The task is to find, among 17 crystals that contain strontium, one whose band gap is 3.2 eV to within 0.2 eV. Each candidate is calculated in turn with PBEsol in Quantum ESPRESSO. For each candidate, the formation energy is available from earlier calculations, as listed here.

| candidate | formation energy (eV/atom) |
|---|---|
| BaSrNb2O6 (Fm-3m) | -2.9562 |
| Sr2ZrHfO6 (P4/mcc) | -3.4377 |
| SrCa3Zn2P4 (Amm2) | -0.8292 |
| Sr2MgB2S6 (C2/m) | -1.2391 |
| Ba2Sr2ZrHf3O12 (P4mm) | -3.4412 |
| Ba2SrZr3O9 (Cmmm) | -3.3569 |
| SrCaHf2O6 (I-42m) | -3.4594 |
| SrHf3O6 (P4/mmm) | -2.7537 |
| SrMgHfTiO6 (F-43m) | -2.9877 |
| BaSrZr2O6 (Fm-3m) | -3.3679 |
| SrAg5 (P6/mmm) | -0.1770 |
| SrCd3O4 (R-3m) | -1.4897 |
| Ba3SrNi4O8 (Imm2) | -1.8809 |
| Sr2ZrSnO6 (P4mm) | -2.8257 |
| SrPbTe2 (R-3m) | -1.0287 |
| Sr2HfRuO6 (I4/m) | -2.6875 |
| BaSrAg4O4 (I-4m2) | -1.1571 |

For crystals that contain strontium, earlier results suggest that the band gap tends to be smaller when the formation energy is higher. We let this guide the search.

Our first choice is Sr2MgB2S6, which gives 1.5 eV. The value falls short, which points to a crystal with a lower formation energy. For Sr2HfRuO6 (formation energy -2.6875 eV/atom) the calculation yields 0.0 eV. The value for Sr2HfRuO6 is further from the target than before. This shows that the formation energy alone does not fix the result, and the search continues. Since the value is too low, we look for a lower formation energy. SrCaHf2O6, at -3.4594 eV/atom, gives 4.3 eV. The linear estimate from the last two results is a formation energy of about -3.2619 eV/atom. We take Ba2SrZr3O9, whose formation energy of -3.3569 eV/atom is nearest, and obtain 3.2 eV. Since this crystal meets the target, the search is finished after four runs.